Using PBE+D3 in CP2K, I searched for the biaxial strain in its plane at which BiSbTe3 (single layer) has a film height of 7.34 Å, within 0.02 Å. The available runs are at -3, -1.5, 0, +1.5 and +3 %, and computing at any other setting was not possible.

First try: 0 %, which gives 7.55 Å. Since the value is too high and a single point gives no direction, I tried +1.5 % next, which gives 7.44 Å. Based on a straight line through the previous two runs, about +2.9 % should do it. Running at +3 %, the nearest option, gives 7.33 Å. That matches 7.34 Å within tolerance, so the search is done.

All runs in one place, in the order they were done:

| strain (%) | height (Å) |
|---|---|
| 0 | 7.55 |
| 1.5 | 7.44 |
| 3 | 7.33 |